Aim: to find which of 15 films with (11-20) faces has an electron affinity of 3.435 eV, within 0.100 eV. The electron affinity is calculated with PBEsol in SIESTA, one candidate at a time.

Values of mean nearest-neighbour distance from earlier calculations are given for all candidates in the table below.

| candidate | crystal structure | film | mean nearest-neighbour distance (Å) |
|---|---|---|---|
| GaInP2(11-20) | P3m1 | 4.0 Å | 2.36 |
| GaInBiAs(11-20) | P3m1 | 6.5 Å | 2.58 |
| CdHgS2(11-20) | R3m | 4.1 Å | 2.46 |
| InN(11-20) | wurtzite | 7.2 Å | 2.12 |
| Li4BrCl3(11-20) | R-3m | 9.3 Å | 2.48 |
| Pb2SeS(11-20) | R-3m | 8.6 Å | 2.80 |
| Zn2SeS(11-20) | R3m | 7.8 Å | 2.33 |
| BaSrI2F2(11-20) | R-3m | 6.4 Å | 2.83 |
| Cs2TiPCl(11-20) | P-6m2 | 6.4 Å | 2.96 |
| MgCdTe2(11-20) | R3m | 4.6 Å | 2.76 |
| RbBa2PCl2(11-20) | P-6m2 | 4.5 Å | 3.03 |
| TaAgO3(11-20) | R-3c | 11.0 Å | 1.99 |
| Zn2Si2BiAsP2(11-20) | – | 8 Å, Bi at the surface | 2.37 |
| Ga2InSbAs2(11-20) | P3m1 | 6.4 Å | 2.55 |
| ZnCdO2(11-20) | R3m | 10.1 Å | 1.98 |

Among films with (11-20) faces, earlier calculations indicate that a larger mean nearest-neighbour distance usually goes with a smaller electron affinity, and the search is guided accordingly.

The search starts with BaSrI2F2(11-20), which gives 1.788 eV. The result falls short of the target. The next candidate therefore has a smaller mean nearest-neighbour distance: GaInP2(11-20) (2.36 Å), which gives 3.676 eV. Linear estimate from the last two results: a mean nearest-neighbour distance of about 2.42 Å. The closest candidate left is CdHgS2(11-20), at 2.46 Å, which gives 3.724 eV. CdHgS2(11-20) does not follow the working rule: its result lies further from the target. The mean nearest-neighbour distance cannot be the whole story, so the search proceeds. Since the value lies above the target, Ga2InSbAs2(11-20) is chosen for its larger mean nearest-neighbour distance of 2.55 Å. Its result is 4.532 eV. The result for Ga2InSbAs2(11-20) moved away from the target, contrary to the working rule, so the mean nearest-neighbour distance is not all that counts. The search continues. Since the value lies above the target, Pb2SeS(11-20) is chosen for its larger mean nearest-neighbour distance of 2.80 Å. Its result is 3.481 eV. This crystal is therefore the one sought, and no further candidates are examined.